The task is to find the share of Sr replaced by Li at which Sr (bcc) has a lattice parameter a of 3.4103 Å, to within 0.0600 Å. The answer is sought through PBEsol calculations in VASP. Calculations are available at the following settings only: 0, 25, 50, 75 and 100 %.

The initial run is made at 0 % and gives 4.6713 Å. At the extreme setting used first, the value was too high. This leaves only the settings on one side to be tried. The run at 50 % gives 4.1872 Å. Further along in the same direction, at 75 %, the result is 3.8883 Å. The previous step moved towards the target without reaching it. Continuing to 100 % yields 3.4247 Å. The result meets the target within the tolerance, and the search stops here, after four runs.

The complete sequence of runs is tabulated below.

| share replaced (%) | a (Å) |
|---|---|
| 0 | 4.6713 |
| 50 | 4.1872 |
| 75 | 3.8883 |
| 100 | 3.4247 |